**The change in volume per atom of point defects in crystals that contain hafnium: a search for a given value**

Calculations with PBE+D3(BJ) in VASP 6.6.1 are performed on one candidate at a time to find which of 13 point defects in crystals that contain hafnium has a change in volume per atom of 1.697 %, within 0.200 %.

The distance to the site's neighbours of each candidate, known from earlier calculations, is listed in the following table.

| candidate | crystal structure | defect | mean distance to neighbours (Å) |
|---|---|---|---|
| Zr2HfSe6 | P-3m1 | 25% Nb | 2.6427 |
| HfNbS4 | P-3m1 | 6.25% N | 2.0382 |
| HfSnSe4 | P-3m1 | S-doped, cell of 24 atoms | 2.5498 |
| HfSnS4 | C2/m | 16.7% Al | 2.4534 |
| Hf3SeS5 | P3m1 | 5% Bi | 2.9872 |
| ZrHf2S6 | P-3m1 | As-doped, cell of 36 atoms | 2.6845 |
| HfSnSe2S2 | Pm | La-doped, cell of 24 atoms | 3.0044 |
| ZrHfSe4 | P-3m1 | I-doped, cell of 36 atoms | 2.9755 |
| HfPtTeSe3 | P3m1 | Y-doped, cell of 24 atoms | 2.8069 |
| ZrHf2Se2S4 | C2/m | 16.7% As | 2.6747 |
| Zr2Hf2Se5S3 | P3m1 | 20% Cl | 2.6554 |
| HfS2 | CdI2 type | La-doped, cell of 27 atoms | 2.8408 |
| ZrHf2TaSe8 | P2/m | Sn-doped, cell of 24 atoms | 2.7162 |

The choice of candidates was guided by earlier results for point defects in crystals that contain hafnium, according to which those with a larger distance to the site's neighbours mostly show a larger change in volume per atom.

1. The search is begun with La-doped HfS2, giving 1.076 %.
2. The result lies below the target. Accordingly, Hf3SeS5 with 5% Bi, whose distance to the site's neighbours of 2.9872 Å is larger, is calculated next and gives 1.878 %.

This crystal meets the target within the tolerance and is thus the one being looked for.